## Tuning the transverse strain of HfTiPb2O6 (Fm-3m) by changing the strain along [110] under uniaxial stress

In this example, the question is at which strain along [110] under uniaxial stress the transverse strain of HfTiPb2O6 (Fm-3m) reaches −0.4 %, within 0.1 %. To answer it, we run calculations with r2SCAN in VASP 6.6.1. Keep in mind that runs can only be done at the following settings: -2.4, -1.2, +1.2 and +2.4 %.

As a first run, we take −2.4 %. This gives 0.8 %. So far the value is too high. Since a crystal that is stretched in one direction usually shrinks across it, the next setting should lie on the side this points to, so we try −1.2 %. It gives 0.4 %. From the last two runs, a linear estimate puts the target at roughly +1.2 %. We take +1.2 %, the nearest available setting, and obtain −0.4 %. We are now within the tolerance, which ends the search after three runs.